Among 10 crystals that contain gallium, a crystal with a minimum optical phonon frequency of 10 cm⁻¹, within 2 cm⁻¹, is sought. Candidates are calculated one after another with PET-OMat-S+D3(BJ), using UPET 0.3.1. Values of the volume per atom from earlier calculations are available for all candidates and are collected below.

| candidate | volume per atom (Å³) |
|---|---|
| GaCuI4 (C2/m) | 30.0 |
| AlGa2InTe4 (P3m1) | 31.2 |
| GaP (wurtzite) | 20.2 |
| AlGaCu2Te4 (I-4) | 26.9 |
| Al2Ga2InSb5 (R3m) | 30.2 |
| GaCuSe2 (I-42d) | 21.7 |
| Ga5AsP4 (I-4) | 20.7 |
| GaTe (P-6m2) | 29.8 |
| Al2Ga5InAs8 (Cm) | 23.6 |
| GaInS3 (Cmc2_1) | 22.2 |

Earlier results for crystals that contain gallium show that those with a larger volume per atom mostly have a lower minimum optical phonon frequency. This guides the choice of candidates.

The first crystal taken up is AlGaCu2Te4, and its minimum optical phonon frequency is found to be 50 cm⁻¹. The result lies above the target. Moving to a larger volume per atom, the next candidate is AlGa2InTe4 (31.2 Å³), which gives 11 cm⁻¹. This crystal is therefore the one sought, and the search ends here.